## Locating a wanted band gap among crystals of three elements

Which of 8 crystals of three elements has a band gap of 0.94 eV, within 0.20 eV? The band gap is calculated with MS2 in GPAW, one candidate at a time.

For every candidate, the mean atomic mass is known in advance. The values are as follows.

```
candidate              mean atomic mass (u)
Al2AsP (R3m)                           40.0
MgAuSn (half-Heusler)                 113.3
Rb2SiF6 (Fm-3m)                        34.8
Ga2CS (R3m)                            45.9
SiGeSn2 (P-4m2)                        84.5
Zn2TeSe (R3m)                          84.3
Ga6SbAs5 (P3m1)                        76.2
CsKCl2 (R-3m)                          60.7
```

Since earlier results for crystals of three elements show that those with a higher mean atomic mass mostly have a smaller band gap, the mean atomic mass of each candidate offered a guide to where its band gap would lie.

For the first candidate, CsKCl2, the calculated band gap is 5.58 eV. This is above the target, and MgAuSn is chosen next for its higher mean atomic mass of 113.3 u. It yields 0.00 eV. With the value too low, a candidate with a lower mean atomic mass follows. Zn2TeSe, whose mean atomic mass is 84.3 u, gives 0.89 eV. This crystal is the one that was looked for, and the search ends after three runs.